Among 9 crystals of four elements, I wanted one with a formation energy of -0.9884 eV/atom, to within 0.0300 eV/atom. The formation energy was calculated with r2SCAN in VASP for one candidate at a time. The table below gives the mean nearest-neighbour distance of each candidate, taken from earlier calculations.

```
candidate,mean nearest-neighbour distance (Å)
Ta2W4CN5 (P3m1),2.194
Al2GaAs2P (P3m1),2.410
Ni2PdRuGe4 (Pm),2.403
LaScAu2O4 (C2/m),2.072
AgAu2PdSn16 (P2),2.854
AlSiCN (P3m1),1.846
GaInAu2S4 (I-42m),2.379
ScGa2In3N6 (C2),2.185
ZnPb2Te2Se (I4/mmm),2.694
```

I chose the next candidate using a trend from earlier results for crystals of four elements: where the mean nearest-neighbour distance is larger, the formation energy is mostly higher as well. I began with AgAu2PdSn16 and got 0.0115 eV/atom. Above the target, so I went to a smaller mean nearest-neighbour distance. Al2GaAs2P (2.410 Å) gives -0.6026 eV/atom. Drawing a straight line through the last two results points to a mean nearest-neighbour distance near 2.131 Å. I ran ScGa2In3N6, with 2.185 Å, and got -0.3470 eV/atom. ScGa2In3N6 broke the rule of thumb, moving away from the target, so mean nearest-neighbour distance is only a rough guide. The search continued. Since the result is above the target, I picked AlSiCN, with a smaller mean nearest-neighbour distance of 1.846 Å. Its result is -0.9874 eV/atom. This is the crystal I was looking for, so the search ends here.